## Matching a set maximum zone-centre phonon frequency without LO shift within crystals that contain indium

Among 15 crystals that contain indium, a maximum zone-centre phonon frequency without LO shift of 192.02 cm⁻¹ (tolerance 20.00 cm⁻¹) is sought. Each candidate is calculated in turn with PET-OMAD-S using UPET.

Candidates and their bulk modulus, from prior calculations:

| candidate | structure | bulk modulus (GPa) |
|---|---|---|
| InAgO2 | P6_3/mmc | 120 |
| YSc2InN4 | I4/mmm | 183 |
| InGeB | P6_3/mmc | 64 |
| InAuTe2 | R3m | 46 |
| Sr2VInS6 | Pmm2 | 49 |
| GaInAsP | R3m | 63 |
| In3As2N | I-4m2 | 71 |
| InAlSb2 | R3m | 47 |
| In2BSb3 | I-4m2 | 55 |
| In7Cu2Ag2Au | P2 | 71 |
| In4BP5 | Cm | 74 |
| AlGa2In3P6 | C222 | 72 |
| In6SbP5 | Cm | 59 |
| YAlInN3 | Cm | 133 |
| Sc3AlInN5 | R3m | 200 |

In earlier results for crystals that contain indium, the maximum zone-centre phonon frequency without LO shift is mostly higher when the bulk modulus is higher. This is used to choose the next candidate.

Run 1 is GaInAsP. Its maximum zone-centre phonon frequency without LO shift is 335.80 cm⁻¹.

Too high. The next choice is InAuTe2, whose bulk modulus is lower at 46 GPa. It yields 177.00 cm⁻¹.

This is the crystal that was looked for, after two runs.